Goal: the strain along [001] under uniaxial stress at which the band gap of SrTiO3 (Amm2) reaches 2.304 eV, within 0.010 eV. Calculations with r2SCAN in VASP 6.6.1 answer this. The available settings are limited to -3, 0, +1.5 and +3 %.

The first result, at 0 %, is 2.247 eV. This falls short of the target. To learn the direction, we run at +1.5 % and get 2.305 eV. The result meets the target of 2.304 eV within tolerance, and the search is complete. Between the runs, linear interpolation places exactly 2.304 eV at about +1.47 %.